What pressure puts the minimum direct gap of CuAgCl2 (R-3m) at 0.86 eV? Within 0.03 eV is good enough. We try settings one by one with r2SCAN in VASP 6.6.1. The geometries here were relaxed with PBEsol first. These calculations used them as they were. We can't pick any setting we like. We can run at 0, 4, 8, 12 and 16 GPa, and only there.

We start at 0 GPa. That gives 0.65 eV.

The first run used the extreme setting. Its value came out too low. That leaves one direction. We try 8 GPa and get 0.94 eV.

A linear estimate from the last two runs says about 5.8 GPa. Closest available is 4 GPa. It gives 0.81 eV.

No setting hits the target. 0.86 eV falls between the results of 4 GPa and 8 GPa, which are neighbours. Both miss the tolerance. 4 GPa comes closest, at 0.81 eV. Drawing a line between them, we would hit the target near 5.5 GPa.